**Biaxial strain in the (010) plane required for a given density of Fe3NiB4 (Pm)**

At what biaxial strain in the (010) plane does Fe3NiB4 (Pm) have a density of 6.95 g/cm³, within 0.01 g/cm³? Calculations with PET-OMat-S in UPET answer this. The data cover the settings 0, +0.8, +1.6 and +2.4 % and no others.

At 0 %, the starting point, the result is 7.05 g/cm³. Given that stretching a crystal usually lowers its density, and that the present result is too high, the search continues with +0.8 %. The value there is 6.99 g/cm³. Drawing a straight line through the two latest results puts the target near +1.33 %. At +1.6 %, the nearest setting, the result is 6.93 g/cm³. Settings +0.8 % and +1.6 % sit next to each other, and their results enclose 6.95 g/cm³ without either falling within the tolerance. Closest is +1.6 %, giving 6.93 g/cm³. A linear estimate puts the target at about +1.33 %.